The goal here is to find, among 11 crystals of space group C2/m that contain sulfur, one with a band gap of 0.7 eV, within 0.1 eV. Candidates were calculated one after another with rev-vdW-DF2 in Quantum ESPRESSO.

Previous calculations already provide the volume per atom for all candidates. They are collected in the table.

```
candidate	volume per atom (Å³)
Hg3Bi2S2Cl8	26.954
Cd3Bi2S2Cl8	26.392
ZrSeS	23.959
PtSnS4	21.130
PtSn2S6	21.526
Mg3Bi2S2Cl8	24.663
ZrHf4S10	22.203
PdGeS3	21.499
CoPS3	17.349
Mo2Sn3S10	21.162
ZrSn3S8	23.083
```

Earlier data on crystals of space group C2/m that contain sulfur point the way here. Those with a larger volume per atom mostly show a larger band gap.

First in line is Mg3Bi2S2Cl8. Its band gap is 1.8 eV.

That is too high, so a crystal with a smaller volume per atom comes next: PtSn2S6, with a volume per atom of 21.526 Å³. It gives 1.0 eV.

Drawing a straight line through the two most recent results gives a volume per atom of roughly 20.350 Å³. Among those left, PtSnS4 (21.130 Å³) is nearest, and its result is 0.7 eV.

So this is the crystal we were after, and no further candidates need checking.